For KNaCo4Se4 (C2/m), we look for the biaxial strain in the (001) plane that brings the strain normal to the plane to -0.510 %, allowing a deviation of 0.100 %, and we do so by running PBE calculations in VASP 6.6.1. In answering this, we are restricted to the settings at which a run can be made, namely -1.5, -0.75, +0.75 and +1.5 %.

Starting at -0.75 %, we obtain 0.529 %.

To correct a value that is too high, we use the fact that a crystal that is stretched in a plane usually gets thinner across it. It points to +0.75 % as the next setting, for which we find -0.508 %.

The result therefore lies close enough to the target of -0.510 %, and we stop after two runs.